The aim is to find the biaxial strain in the (110) plane that brings the density of LaIn2Sn (P4/mmm) to 7.311 g/cm³, within 0.007 g/cm³. We answer this with PBE in GPAW 26.7.0. The available settings are limited to 0, +0.5, +1 and +1.5 %.

At 0 %, the first calculation yields 7.357 g/cm³. The current value is too high. Since stretching a crystal usually lowers its density, the next run uses +0.5 % and gives 7.314 g/cm³. This satisfies the tolerance, and the search concludes.